Selection of a crystal with a given minimum direct gap from crystals that contain oxygen

Among 10 crystals that contain oxygen, a crystal with a minimum direct gap of 5.094 eV (tolerance 0.200 eV) is sought. Candidates are calculated one after the other with mBJ using VASP 6.6.1. All crystal structures had first been relaxed with PBEsol before the values were calculated.

The mean atomic mass of each candidate is already known and is listed below.

| candidate | mean atomic mass (u) |
|---|---|
| Mg2ZrTiO6 (R3) | 28 |
| ZrHgCO (P3m1) | 80 |
| SiP2O7 (P6_3/m) | 20 |
| Y2SiGeO7 (Cm) | 36 |
| Na2TaNbO6 (P4/m) | 42 |
| Mg2Al3GaO8 (Cm) | 23 |
| TaVO5 (Cm) | 45 |
| LaYO3 (P-3m1) | 55 |
| NaInO2 (R-3m) | 42 |
| BaZr2PbO6 (Cm) | 62 |

The choice is guided by earlier results for crystals that contain oxygen, in which the minimum direct gap is mostly smaller where the mean atomic mass is higher. The first crystal calculated is Y2SiGeO7, with a minimum direct gap of 6.809 eV. Since the result is too high, a higher mean atomic mass is required. The candidate LaYO3 (55 u) gives 5.124 eV. The search is ended here, since this crystal is the one sought. It was found after two runs.